This search aims to find the share of Al replaced by In at which AlN (rock salt) attains a density of 4.12 g/cm³, to within 0.20 g/cm³, using PBE calculations in VASP 6.6.1. Only the settings 0, 25, 50, 75 and 100 % were available for the calculations, and any answer must be drawn from them.

We begin at 50 %, which yields 6.39 g/cm³.

The value is too high. Because one run cannot indicate the direction, a second one at 100 % is needed, and it gives 8.20 g/cm³.

The direction was wrong, so the next run is placed on the other side, at 0 %, and gives 4.04 g/cm³.

This meets the target of 4.12 g/cm³ within the tolerance, and the search stops.

The table below lists every run described above, in the order in which it was made.

| share replaced (%) | density (g/cm³) |
|---|---|
| 50 | 6.39 |
| 100 | 8.20 |
| 0 | 4.04 |